## Controlling the mean nearest-neighbour distance of PbSe (rock salt) through the share of Pb replaced by Cd

Which share of Pb replaced by Cd brings the mean nearest-neighbour distance of PbSe (rock salt) to 2.8938 Å, within 0.0100 Å, was established by successive PBEsol calculations with CP2K. Only the settings 0, 25, 50, 75 and 100 % can be examined, as the runs are restricted to these values.

The search begins at 0 %, where the value is 3.0915 Å.

With the first run placed at one end of the range of settings and its result too high, the remaining candidates all lay on one side, and the following run, at 25 %, gave 3.0344 Å.

The straight line connecting the two latest results crosses the target at about 87 %, and the nearest available choice, 75 %, gives 2.8995 Å.

This lies within the tolerance, and the search ended there.